Goal: find the biaxial strain in the (001) plane at which the mean nearest-neighbour distance of Fe3Ni8Pt (Pmmm) equals 2.4293 Å to within 0.0020 Å. Method: PBEsol calculations in VASP. Only the following settings can be used in a run: -3, -1.5, 0, +1.5 and +3 %.

The first run, at 0 %, gives 2.4680 Å.

At this point the result is too high. It is known that stretching a crystal usually moves its atoms apart. Applying this, the next setting is -1.5 %, and the run gives 2.4633 Å.

The last step went the right way but not far enough. The next run is further on, at -3 %. It gives 2.4306 Å.

This result is within the tolerance, and the search ends after three runs.